This run series determines the biaxial strain in the (110) plane at which the electron mean free path at 300 K of HfN (rock salt) reaches 5.4 nm, within 0.1 nm. Each run is a PBEsol calculation in the unnamed plane-wave code. The available settings are limited to -1.2, 0, +1.2 and +2.4 %.

Run one uses 0 %. It yields 6.0 nm. The value is too high. One run is not enough to know which way to go. A second run at +1.2 % provides this. It gives 5.7 nm.

A linear estimate from the last two runs puts the target near +2.4 %. The closest setting that can be used is +2.4 %. It gives 5.5 nm. This meets the tolerance. The workflow ends the search.